Tuning the volume per atom of Zr3N2O3 (Cmcm) by strain along [001] under uniaxial stress

The question is at which strain along [001] under uniaxial stress the volume per atom of Zr3N2O3 (Cmcm) reaches 14.215 Å³, within 0.007 Å³. Calculations with PBEsol in VASP 6.6.1 answer it. Each run must use one of the settings -1, -0.5, 0, +0.5 and +1 %.

The search starts at 0 %. The value there is 14.142 Å³. The value so far is too low. It is known that stretching a crystal usually gives it more volume. The next setting is chosen on the side this points to. That setting is +0.5 %. It gives 14.179 Å³. A straight line through the two latest points reaches the target at roughly +0.99 %. The setting +1 % comes closest. The run there gives 14.215 Å³. The result matches the target of 14.215 Å³ within the tolerance. The search stops after three runs.